We looked among 16 crystals that contain gadolinium for one whose Debye temperature came to 324.30 K, within 7.00 K, calculating one candidate after another with PET-OMat-S in UPET. Previous calculations supplied the starting point, namely the mean nearest-neighbour distance of each candidate, listed here.

| candidate | structure | mean nearest-neighbour distance (Å) |
|---|---|---|
| GdScSi2 | Amm2 | 2.67 |
| GdCoAgB2 | I-4m2 | 2.20 |
| GdCrGe3 | P6_3/mmc | 2.61 |
| GdYPt2Pb2 | R3m | 2.92 |
| GdFe2Ge2 | I4/mmm | 2.51 |
| Gd3AlGe | Pm-3m | 2.93 |
| GdCo3Ni2 | P6/mmm | 2.50 |
| GdYP2 | R-3m | 2.85 |
| GdAlCu | P6_3/mmc | 2.75 |
| LiGd2ZnIn2 | P-6m2 | 2.96 |
| GdYPt2Bi2 | R3m | 2.92 |
| Th2GdFe9 | R3m | 2.61 |
| GdNiSi | P4/nmm | 2.57 |
| GdYPt2Sb2 | R3m | 2.86 |
| Gd2SiGe | Amm2 | 2.81 |
| GdYSb2 | R-3m | 3.12 |

This rule held for crystals that contain gadolinium in earlier results: those with a larger mean nearest-neighbour distance mostly had a lower Debye temperature. It shaped the order of the search.

The first candidate was GdYPt2Pb2, with a Debye temperature of 129.06 K. Since the value was below the target, GdCoAgB2 was tried next, with a smaller mean nearest-neighbour distance of 2.20 Å. The result was 385.11 K. The value was too high, pointing to a larger mean nearest-neighbour distance. The next candidate, GdCo3Ni2 with 2.50 Å, gave 352.33 K. A straight line through the last two results put the target at a mean nearest-neighbour distance of about 2.76 Å. Of the remaining candidates, GdAlCu came nearest, with 2.75 Å, and it gave 264.17 K. A linear estimate from the last two results pointed to a mean nearest-neighbour distance of roughly 2.58 Å. The closest candidate left was GdNiSi (2.57 Å), which gave 311.59 K. Fitting a straight line to the two latest results gave a mean nearest-neighbour distance of about 2.52 Å. The nearest remaining candidate, GdFe2Ge2 with 2.51 Å, yielded 326.31 K. That was close enough to 324.30 K, so this crystal was the one the search had been looking for. It took six runs.